Among 11 crystals of space group I-4, the search is for a crystal with a volume per atom of 24.96 Å³, allowing 0.70 Å³. Each candidate's volume per atom is computed in turn with rev-vdW-DF2 in CP2K.

The mean atomic mass is already known for each candidate and is listed in the following table.

```
candidate   mean atomic mass (u)
Zr2SiGeO8                  34.26
Al2CdS4                    42.09
ZnCdSn2As4                 89.36
LiZnPSe4                   59.88
BPO4                       17.63
LiGeBO4                    22.05
BNO4                       14.80
BAsO4                      24.95
HfSi5N8                    30.78
Mg2SiSnAs4                 61.89
AlGaCu2S4                  44.00
```

In crystals of space group I-4, as earlier calculations show, a higher mean atomic mass mostly coincides with a larger volume per atom. The search takes this tendency as its guide.

Beginning with Zr2SiGeO8, the volume per atom is found to be 10.33 Å³.

The result falls short of the target, and the search turns to a higher mean atomic mass. The choice is ZnCdSn2As4, at 89.36 u, which yields 28.04 Å³.

The result exceeds the target, and the search turns to a lower mean atomic mass. The choice is Mg2SiSnAs4, at 61.89 u, which yields 26.45 Å³.

Too high, then. Moving to a lower mean atomic mass leads to LiZnPSe4 (59.88 u), for which the calculation returns 24.78 Å³.

With this value close to 24.96 Å³, the search has found its crystal after four runs.